Which biaxial strain in its plane gives Sc4CCl4O (single layer) the mean nearest-neighbour distance we want?

Using PET-MAD-S 1.6 in UPET, we search for the biaxial strain in its plane at which the mean nearest-neighbour distance of Sc4CCl4O (single layer) equals 2.3972 Å within 0.0010 Å. The settings you can choose from are 0, +0.75, +1.5 and +3 %, and nothing in between can be run.

Starting at +1.5 %, we obtain 2.4047 Å. We move to 0 %, since the value so far is too high and stretching a crystal usually moves its atoms apart. This run gives 2.3902 Å.

A straight line through the last two runs reaches the target at about +0.72 %. The nearest available setting is +0.75 %, which gives 2.3973 Å. The result is within the tolerance, and the search is finished after three runs.